# Thickness of a film with (10-10) faces as a means to set the work function of CoS (NiAs type)

HISS calculations with the unnamed code locate the thickness of a film with (10-10) faces giving CoS (NiAs type) a work function of 5.899 eV (tolerance 0.030 eV). The calculations use structures previously relaxed with r2SCAN. The accessible settings are restricted to 5.7, 8.6, 11.4 and 14.3 Å.

At 11.4 Å, the result is 5.287 eV. Since the result is too low and a single run fixes no direction, 5.7 Å is tried next and gives 5.918 eV. The result lies within tolerance, so the search stops after two runs.